# Surface energy of films with (111) faces: selection of a candidate

The surface energy of 14 films with (111) faces is calculated one candidate after another with PET-OMat-S in UPET, until one is within 0.080 J/m² of 0.395 J/m².

The following table gives the mean nearest-neighbour distance of every candidate. These values come from earlier calculations.

```
candidate	crystal structure	film	mean nearest-neighbour distance (Å)
Ti(111)	fcc	14.2 Å	2.84
Fe3Ni(111)	Cu3Au type	6.0 Å	2.45
Ni3Pt(111)	Cu3Au type	4.2 Å	2.49
Mn8N(111)	Fm-3m	8.2 Å	2.03
Ag2Ru(111)	antifluorite	3.6 Å	2.62
Mg2Ge(111)	antifluorite	7.4 Å	2.74
AgW3(111)	Cu3Au type	4.6 Å	2.64
VPt3(111)	Cu3Au type	6.8 Å	2.72
Be2B(111)	antifluorite	13.2 Å	1.95
AgSn2(111)	fluorite	7.9 Å	2.90
AlCu3(111)	Cu3Au type	6.4 Å	2.59
Co(111)	fcc	10.2 Å	2.45
TiAl3(111)	Cu3Au type	11.4 Å	2.74
Sn(111)	fcc	5.6 Å	3.21
```

Earlier results for films with (111) faces show that those with a larger mean nearest-neighbour distance mostly have a lower surface energy. This was used to guide the choice.

The first candidate is Ti(111), with a surface energy of 1.571 J/m². The value exceeds the target. Next is Sn(111), whose mean nearest-neighbour distance is larger, at 3.21 Å. The result is 0.240 J/m². The result is too low, so a crystal with a smaller mean nearest-neighbour distance is chosen next: AgSn2(111), with 2.90 Å. It gives 0.343 J/m². The result matches the target of 0.395 J/m², so this is the crystal sought. The search took three runs.